The question here is which of 12 crystals of the Cu3Au type has a shear modulus of 70 GPa, within 5 GPa. The shear modulus is calculated with PET-OMAD-S in UPET, one candidate at a time.

For each candidate, the mean nearest-neighbour distance from earlier calculations is as follows.

| candidate | mean nearest-neighbour distance (Å) |
|---|---|
| TaCo3 | 2.5372 |
| Ag3Pd | 2.8302 |
| ZnAg3 | 2.8215 |
| Pd3Rh | 2.7225 |
| Au3Pd | 2.8438 |
| TiRh3 | 2.6849 |
| Zr3Hf | 3.1462 |
| LuIn3 | 3.2025 |
| Cu3Pd | 2.5845 |
| HfAl3 | 2.8683 |
| Al3Ir | 2.7239 |
| Mg3Bi | 3.2276 |

The choice is guided by what earlier results show for crystals of the Cu3Au type: where the mean nearest-neighbour distance is larger, the shear modulus is mostly lower.

1. For the first candidate, Ag3Pd, the shear modulus comes out as 41 GPa.
2. The value lies below the target. The next candidate, TiRh3, has a smaller mean nearest-neighbour distance of 2.6849 Å and yields 131 GPa.
3. The last two results, joined by a straight line, suggest a mean nearest-neighbour distance of about 2.7834 Å. Among those left, ZnAg3 (2.8215 Å) is closest. The result is 37 GPa.
4. From a linear estimate based on the last two results, the target should lie at a mean nearest-neighbour distance of roughly 2.7735 Å. We take Al3Ir, whose mean nearest-neighbour distance of 2.7239 Å is nearest, and get 45 GPa.
5. Since the value falls short of the target, Pd3Rh was taken next because of its smaller mean nearest-neighbour distance of 2.7225 Å. The result is 71 GPa.

So this is the crystal that was looked for, and no further candidates need to be checked.